## Finding the pressure that gives NiS (NiAs type) the wanted density

At which pressure does the density of NiS (NiAs type) reach 6.408 g/cm³, within 0.020 g/cm³? Calculations with PBEsol in the unnamed code are used to find out. Runs can be performed at 0, 5, 10 and 15 GPa and at no other settings.

Run one is made at 0 GPa and gives 5.915 g/cm³.
So far the result is too low. It is known that pressure raises the density. The search therefore moves to 10 GPa, which gives 6.249 g/cm³.
The last two runs, joined by a straight line, meet the target near 14.8 GPa. Of the available settings, 15 GPa is closest. It gives 6.396 g/cm³.
The search ends here, after three runs. The result is within the tolerance.